Determination of the pressure that gives NbO2 (rutile) a specified volume per atom

The objective is a volume per atom of 11.512 Å³ for NbO2 (rutile), to within 0.020 Å³, by adjusting the pressure. Each run is an r2SCAN calculation in VASP 6.6.1. Calculations are available only at the following settings: 0, 2, 4, 6 and 8 GPa.

The starting point is 0 GPa. The result there is 11.771 Å³. At this stage the result is too high. It is known that pressure lowers the volume per atom. The search therefore moves to 2 GPa, where the value is 11.680 Å³. From a straight line through the previous two points, the target should be reached at roughly 5.7 GPa. The next run, at 6 GPa, gives 11.510 Å³. The result agrees with the target of 11.512 Å³ within the tolerance, so no further runs are needed.

A summary of the runs, arranged in the order in which they were made, is given in the following table.

```
pressure (GPa)  volume per atom (Å³)
0                             11.771
2                             11.680
6                             11.510
```